Strain along [1-100] under uniaxial stress as a control on the volume per atom of CoNiCu (P3m1)

This section traces a search for the strain along [1-100] under uniaxial stress at which the volume per atom of CoNiCu (P3m1) equals 11.108 Å³, within 0.006 Å³, based on PBE calculations performed in VASP 6.6.1. Calculations are available only at the following settings: -3, -2, -1 and 0 %.

The search opens with a run at 0 %, which gives 11.230 Å³. The current value is too high, and the physics offers a clear guide here: stretching a crystal usually gives it more volume. Following this, the search turns to -1 %, where the value is 11.188 Å³.

Fitting a straight line to the last two results gives an estimate of about -2.9 %. The nearest available choice is -3 %, where the calculation returns 11.109 Å³. With the result now inside the tolerance, the search ends. It required three runs in all.